Search over share of Se replaced by Bi for a target lattice parameter c in Se (P3_221)

Using r2SCAN+D3(BJ) in the unnamed plane-wave code, we searched for the share of Se replaced by Bi that brings the lattice parameter c of Se (P3_221) to 5.13 Å, with a tolerance of 0.01 Å. The set of settings we were able to run comprises 0, 3.7, 5.56 and 11.11 % and nothing else.

The first run, at 11.11 %, gave 5.26 Å.

Since the first result was too high and had come from a setting at the edge of the range, every remaining candidate lay on a single side of it. The search moved to 3.7 %, and this run gave 5.09 Å.

Drawing a straight line through the two most recent results puts the target near 5.4 %. We therefore chose 5.56 %, which is as close as the settings allow, and found 5.13 Å.

That is close enough to the target of 5.13 Å, and no further runs were needed.